## Screening films that contain arsenic for a target electron affinity

We have 12 films that contain arsenic and want the one with an electron affinity of 2.85 eV, allowing 0.06 eV. The electron affinity is calculated with LAK in VASP 6.6.1 for one candidate at a time. The crystal structures had been relaxed with r2SCAN before these calculations. From earlier calculations we already know the band gap of every candidate. Here they are:

| candidate | crystal structure | film | band gap (eV) |
|---|---|---|---|
| Al2AsP(11-20) | R3m | 7.9 Å | 1.90 |
| MgBe2As2(11-20) | P-3m1 | 15.1 Å | 1.06 |
| Al2InBi2As(010) | Cm | 8.9 Å | 1.03 |
| RbAsF6(11-20) | R-3 | 3.8 Å | 6.95 |
| BeSiAs2(110) | I-42d | 7.5 Å | 0.90 |
| In3As2P(100) | Imm2 | 8.5 Å | 1.50 |
| YAsO4(001) | I4_1/a | 11.1 Å | 4.70 |
| GaAs(110) | zinc blende | 10.1 Å | 1.28 |
| Al5SbAs2P2(010) | Imm2 | 8.1 Å | 1.11 |
| Al3AsPN(010) | Imm2 | 7.4 Å | 1.23 |
| BAs(110) | zinc blende | 22.0 Å | 0.72 |
| AlAs(10-10) | wurtzite | 10.4 Å | 2.12 |

Among films that contain arsenic, earlier results show the electron affinity mostly falling as the band gap rises: a larger band gap usually means a smaller electron affinity. This guides the search.

We start with MgBe2As2(11-20). Its electron affinity is 3.51 eV. The result is above the target. We therefore pick a crystal with a larger band gap, AlAs(10-10) (2.12 eV), and get 3.52 eV. Unexpectedly, AlAs(10-10) lands further from the target than before. The band gap alone does not decide the result. We keep searching. We need a lower result, which points to a larger band gap. YAsO4(001), with 4.70 eV, gives 3.06 eV. Too high. Next is RbAsF6(11-20), whose band gap is larger, at 6.95 eV. Its result is 2.81 eV. We are within the tolerance now, so the search stops here with this crystal after four runs.